MgCdS2 (R3m): matching a target volume per atom by adjusting the biaxial strain in the (10-10) plane

The question here is at which biaxial strain in the (10-10) plane the volume per atom of MgCdS2 (R3m) reaches 24.1 Å³, within 0.1 Å³. We answer it with MACE-MPA-0 calculations in MACE. Runs can be done at -3, -1.5, 0, +1.5 and +3 %, but not at any setting in between or beyond.

The search begins at 0 %, with a result of 24.7 Å³.

Physics helps here: stretching a crystal usually gives it more volume. As the current value is too high, we move to -1.5 %. The result is 24.4 Å³.

From a straight line through the two latest results, the target should be reached at about -3.0 %. Running at -3 %, the nearest option, gives 24.0 Å³.

This result is close enough, so no further runs are needed.